# What share of Hg replaced by Mg gives CdHg3Te3S (Pmm2) the longitudinal speed of sound we are after

The aim here is to find the share of Hg replaced by Mg at which CdHg3Te3S (Pmm2) has a longitudinal speed of sound of 2.84 km/s, give or take 0.05 km/s, using calculations with MACE-MPA-0 in MACE 0.3.16. The choice is limited, as the calculations can be carried out only at 0, 33.3, 66.7 and 100 %.

The opening run is made at 33.3 % and returns 3.06 km/s.
So far the value is too high, and with a single run there is no telling which direction helps. At 0 %, the second run gives 2.83 km/s.
That lies within the tolerance, and no further runs are needed.
If we interpolate between the runs, the setting for exactly 2.84 km/s is about 1.4 %.